The aim is to find the biaxial strain in the (001) plane giving Ba2SrTi3O9 (Cmmm) a mean nearest-neighbour distance of 2.115 Å, accurate to 0.002 Å. Each run is a PBEsol calculation in VASP. Any answer must be taken from the settings that can actually be run, which are -2, -1, 0, +1 and +2 %.

At 0 %, the first value obtained is 2.131 Å. As stretching a crystal usually moves its atoms apart, and the result so far is too high, -1 % is tried next. It yields 2.116 Å. The result lies within the tolerance, which ends the search after two runs.